The task is to find, among 11 crystals that contain carbon, one with an effective electron mass of 0.7 mₑ ± 0.1 mₑ. Candidates are calculated one by one with LDA in Quantum ESPRESSO 7.5. The structures were relaxed with PBEsol before these calculations. Earlier calculations give the band gap for each candidate. They are listed below.

```
candidate	band gap (eV)
HfSiC2 (P3m1)	1.19
NaCO2 (P2_1/c)	3.27
SiC (zinc blende)	1.32
HfSiC2 (P6_3mc)	1.01
Si4SnC5 (I-4m2)	1.11
ZrSn3C4 (P-43m)	1.61
LiInC (P6_3/mmc)	0.40
ZnCO3 (R-3c)	3.58
TiSiC2 (P6_3mc)	0.96
CO2 (P4_12_12)	6.46
LaCN2Cl (P2_1/m)	3.29
```

The candidates are crystals that contain carbon. In earlier results for such crystals, a larger band gap mostly went with a larger effective electron mass. This rule guides the search.

The first candidate is TiSiC2. Its effective electron mass comes out at 0.3 mₑ. That is too low. The next candidate has a larger band gap. It is ZrSn3C4, at 1.61 eV, and it gives 0.4 mₑ. A linear estimate from the last two results gives a band gap of about 3.56 eV. The nearest remaining candidate is ZnCO3, with 3.58 eV. Its result is 0.7 mₑ. This crystal is the one sought. No further candidates need checking.